At which biaxial strain in the (001) plane does the volume per atom of CaPd2As2 (I4/mmm) reach 18.467 Å³, within 0.040 Å³? We answer this with a series of r2SCAN calculations in VASP. Runs were possible at -4.5, -3, -1.5 and 0 % and at no other settings, which limits the question to these points.

We begin at 0 %, which yields 18.956 Å³.

The value so far was too high. Because stretching a crystal usually gives it more volume, the next run used -3 %, which gave 18.448 Å³.

The result falls within the tolerance, which ends the search after two runs.